Screening crystals of three elements for a target transverse speed of sound

Sought is the one among 11 crystals of three elements whose transverse speed of sound equals 4.20 km/s within 0.10 km/s. Each candidate is calculated in turn with PBE using VASP. Earlier calculations give the following values of volume per atom for the candidates.

| candidate | volume per atom (Å³) |
|---|---|
| Ag4SeS (Amm2) | 23.664 |
| Ga3AsP2 (I-4m2) | 21.765 |
| ScInN2 (P-4m2) | 15.342 |
| Zr3HfN4 (Pm-3m) | 12.018 |
| MgPb2Se3 (P-3m1) | 26.960 |
| Hf2SN2 (P6_3/mmc) | 14.287 |
| Cs2PbF6 (Fm-3m) | 23.731 |
| AlIn3N4 (P-43m) | 14.527 |
| Al2RhIr (P4/mmm) | 13.617 |
| AlBN2 (P-4m2) | 8.193 |
| ZnHg2Se3 (C2) | 27.251 |

Earlier results for crystals of three elements show that those with a larger volume per atom mostly have a lower transverse speed of sound. This guides the choice of candidates. The search begins with MgPb2Se3, which gives 1.94 km/s. The next candidate, Ga3AsP2, has a smaller volume per atom (21.765 Å³), as the last result was too low. It gives 3.29 km/s. For ScInN2, chosen for its smaller volume per atom of 15.342 Å³ after a result that was too low, the calculation gives 2.98 km/s. Contrary to the rule of thumb, the result for ScInN2 is further from the target. The volume per atom alone does not settle the matter, and the search proceeds. With the value below the target, Zr3HfN4 is tried next for its smaller volume per atom of 12.018 Å³. The result is 4.15 km/s. That is close enough to 4.20 km/s, so the search stops after four runs.